A step-by-step search among crystals of space group Pmmm for a target maximum zone-centre phonon frequency without LO shift

We have 14 crystals of space group Pmmm. We want one with a maximum zone-centre phonon frequency without LO shift of 308 cm⁻¹, give or take 20 cm⁻¹. Each candidate is calculated separately with SevenNet-l3i5 in SevenNet 0.13.0. Each candidate has a known mean atomic mass. The following table lists them.

```
candidate,mean atomic mass (u)
FeNiPt2,126
GaCuAgPt,109
HfTi2SiO8,36
Cd3TeC,95
Co2AgIr,104
Co3Pd3Si2,69
Al4CoNi2Cu,43
Ti2TaNbAl12,43
Al8Co3Ni5,43
Mn3Fe9Co4,56
Al4CoNi2Ir,60
Al8Co6CuPt,52
InCuAgPt,120
AlCuAgPt,98
```

Here is a useful pattern from earlier results. Among crystals of space group Pmmm, the maximum zone-centre phonon frequency without LO shift is mostly lower when the mean atomic mass is higher. This guides the search.

The search starts at Al8Co3Ni5. There the maximum zone-centre phonon frequency without LO shift is 330 cm⁻¹. The result is above what we want. We turn to Al8Co6CuPt, which has a higher mean atomic mass of 52 u. Its calculation gives 394 cm⁻¹. The result for Al8Co6CuPt moved away from the target. This goes against the rule of thumb. So the mean atomic mass is not all that counts. We continue the search. Since the value is too high, Co3Pd3Si2 is tried next for its higher mean atomic mass of 69 u. It gives 296 cm⁻¹. Co3Pd3Si2 meets the target. Its value is 296 cm⁻¹. The search took three runs.